The aim here is to find the strain along [100] under uniaxial stress that gives SiGe (Ama2) a maximum zone-centre phonon frequency without LO shift of 480.5 cm⁻¹, within 0.8 cm⁻¹. I ran the calculations with r2SCAN in GPAW 26.7.0. Runs can be done at -1.6, -0.8, 0, +0.8 and +1.6 % and at no other setting.

The search began at +1.6 %, with a result of 474.2 cm⁻¹.

Starting from the extreme setting gave a result below the target, so there was only one direction left to go. I moved to 0 %, and the result was 480.1 cm⁻¹.

Since this lies within the tolerance, no further runs were needed. The search took two runs in total.